Using PBE in GPAW 26.7.0, I search for the biaxial strain in the (100) plane at which the strain normal to the plane of SiGe4 (C2/m) equals −0.363 %, within 0.070 %. For this question, I am limited to -1.6, -0.8, +0.8 and +1.6 %.

The first run, at −1.6 %, gives 0.763 %. My result is too high at this point. Since a crystal that is stretched in a plane usually gets thinner across it, the next setting should be −0.8 %. It gives 0.369 %. From the last two runs, a straight line suggests about +0.69 %. I take +0.8 %, the nearest available setting, which gives −0.359 %. That is close enough to the target of −0.363 %, and I stop after three runs.